Goal: a mean nearest-neighbour distance of 2.644 Å (within 0.001 Å) for LiZr2InNi (Cmmm), to be reached by adjusting the biaxial strain in the (001) plane. All runs used PBE in GPAW. The runs were limited to -1, -0.5, 0, +0.5 and +1 %. No other settings were possible.

A first calculation at 0 % gave 2.639 Å. So far the result was too low. It is known that stretching a crystal usually moves its atoms apart. On that basis +0.5 % was chosen next. It gave 2.641 Å.

From a straight line through the last two points, the target lay at about +1.25 %. At +1 %, the nearest available setting, the result was 2.644 Å. That met the target within the tolerance. The search was closed after three runs.